The task is to find which of 8 crystals of space group P6mm that contain germanium has a shear modulus of 56.1 GPa, within 1.0 GPa. The shear modulus is calculated for one candidate at a time with PET-OMat-S in UPET. Values of volume per atom for the candidates, as obtained in earlier calculations, are collected below.

```
candidate    volume per atom (Å³)
YV3Mn3Ge6                    15.0
TiCo6Si3Ge3                  12.4
ZrCo6SiGe5                   13.1
VCo6Si3Ge3                   12.3
YTa3Mn3Ge6                   16.8
ZrCo6Si5Ge                   12.2
YHf3Mn3Ge6                   17.8
HfCo6SiGe5                   13.0
```

Among crystals of space group P6mm that contain germanium, a larger volume per atom has in earlier results mostly gone with a lower shear modulus, and the choice is made accordingly. The search begins with VCo6Si3Ge3, which gives 105.7 GPa. As the result lies above the target, YHf3Mn3Ge6 is chosen next for its larger volume per atom of 17.8 Å³. It yields 55.6 GPa. This lies within the tolerance, which identifies this crystal as the one sought.